Which value of the biaxial strain in the (0001) plane gives BaSb2O6 (P-31m) the required volume per atom

We want the biaxial strain in the (0001) plane that brings the volume per atom of BaSb2O6 (P-31m) to 16.6 Å³, with a tolerance of 0.1 Å³. To find it, we run calculations with PBE in VASP at several settings. Only the settings -1.2, 0, +1.2 and +2.4 % are open to us, so we work with these.

The first run, at 0 %, gives 16.4 Å³.

The value so far is too low. Since stretching a crystal usually gives it more volume, the next setting should be +1.2 %. It gives 16.6 Å³.

That is close enough to the target of 16.6 Å³, and we can stop.